We want to know at which pressure the lattice parameter a of La2InAgSb4 (P-4m2) reaches 4.4431 Å, within 0.0040 Å. We answer this with PBE calculations in VASP. Runs are available at 0, 1.5, 3 and 6 GPa and at no other settings.

A first calculation at 0 GPa returns 4.4699 Å. The value obtained so far is too high. Since pressure usually shortens the lattice parameters, the next run uses 3 GPa, which gives 4.4217 Å.

From the last two results, a linear estimate places the target at roughly 1.7 GPa. The run at 1.5 GPa, the nearest available setting, yields 4.4448 Å. The result is close enough to the target of 4.4431 Å, and no further runs are needed.